# Selection from crystals of space group Cmmm by formation energy

Calculations with PBEsol in VASP are made one candidate at a time to find which of 12 crystals of space group Cmmm has a formation energy of −1.778 eV/atom, within 0.090 eV/atom.

Values of mean nearest-neighbour distance for all candidates are available from previous calculations:

| candidate | mean nearest-neighbour distance (Å) |
|---|---|
| AgSn3 | 3.183 |
| TiNb | 2.798 |
| La3Al2RuO9 | 2.035 |
| WSnO4 | 2.007 |
| ZrMoS4 | 2.405 |
| Fe3Cu | 2.448 |
| V5Ru | 2.543 |
| Hf4CN3 | 2.252 |
| Rb2Pt3Se2S2 | 2.667 |
| Ti2Mo2CN | 2.061 |
| In3Ni2Au | 2.648 |
| ZnCd3F8 | 2.115 |

Among crystals of space group Cmmm, those with a larger mean nearest-neighbour distance have mostly had a higher formation energy in earlier results, and the search uses this as a guide.

The calculation for ZnCd3F8, chosen first, gives a formation energy of −2.173 eV/atom. Since the value falls short of the target, a crystal with a larger mean nearest-neighbour distance is chosen next. This is Hf4CN3, at 2.252 Å, which gives −1.787 eV/atom. The result agrees with the target of −1.778 eV/atom within the tolerance. The search ends with this crystal.